### Going through crystals that contain cadmium for one with the wanted maximum zone-centre phonon frequency without LO shift

Looking for a maximum zone-centre phonon frequency without LO shift of 539.8 cm⁻¹ within 20.0 cm⁻¹ among 15 crystals that contain cadmium, calculating one candidate at a time with PBEsol in the unnamed code. The table below gives the bulk modulus of each candidate, taken from earlier calculations.

| candidate | bulk modulus (GPa) |
|---|---|
| MgCd4Te3Se2 (R3m) | 43.6 |
| LiCdAgSiS4 (I-4) | 54.4 |
| Zn3CdSiSnO8 (R3m) | 165.4 |
| CdWN2 (P6_3/mmc) | 208.3 |
| Cd3HgTe2Se2 (P3m1) | 45.6 |
| ZnCd4Te3Se2 (R3m) | 46.4 |
| CdS (zinc blende) | 61.4 |
| CdCu2SiSeO3 (Cm) | 106.8 |
| ZnCdO2 (P4/mmm) | 160.6 |
| Cd2SiSnP4 (I-4) | 72.8 |
| HgCdSe2 (P3m1) | 51.4 |
| Mg2Zn3CdO6 (R3) | 126.3 |
| SrCd2O3 (Immm) | 104.6 |
| Zn3CdO4 (P-4m2) | 133.9 |
| Mg4CdSe4S (Imm2) | 50.0 |

Earlier results for crystals that contain cadmium show that those with a higher bulk modulus mostly have a higher maximum zone-centre phonon frequency without LO shift, which helps pick the next candidate.

Starting with LiCdAgSiS4: 512.1 cm⁻¹.

That falls short. Trying a higher bulk modulus with Cd2SiSnP4 (72.8 GPa) gives 452.7 cm⁻¹.

The result for Cd2SiSnP4 goes against the guide, so there is more at play than bulk modulus. We keep going. Since the result is too low, SrCd2O3 is chosen next for its higher bulk modulus of 104.6 GPa. It yields 552.7 cm⁻¹.

Good enough. SrCd2O3 comes out at 552.7 cm⁻¹, so we stop here after three runs.